We searched 9 crystals of space group Cmmm for a transverse speed of sound of 5.1 km/s within 0.1 km/s, calculating one candidate at a time with PBEsol in VASP 6.6.1. The known mean atomic mass of each candidate:

| candidate | mean atomic mass (u) |
|---|---|
| NbMnO4 | 35 |
| SiGeO4 | 27 |
| YSc2InN4 | 44 |
| ScSbO4 | 38 |
| TaNbMo2 | 116 |
| YSc2AlN4 | 33 |
| ZrTi2N | 50 |
| SrCaPd4P4 | 68 |
| Si2GeSnO8 | 31 |

Following earlier results for crystals of space group Cmmm, in which a higher mean atomic mass mostly came with a lower transverse speed of sound, the choice is made accordingly.

First up is ZrTi2N: 4.0 km/s. Below the target, hence SiGeO4 next, whose mean atomic mass of 27 u is lower. Result: 5.6 km/s. Since the value is too high, we pick ScSbO4 with its higher mean atomic mass (38 u) and obtain 4.2 km/s. A straight line through the last two results puts the target at a mean atomic mass of about 31 u. Closest among those left is Si2GeSnO8 (31 u), which gives 5.1 km/s. After four runs, Si2GeSnO8 gives 5.1 km/s and meets the target of 5.1 km/s.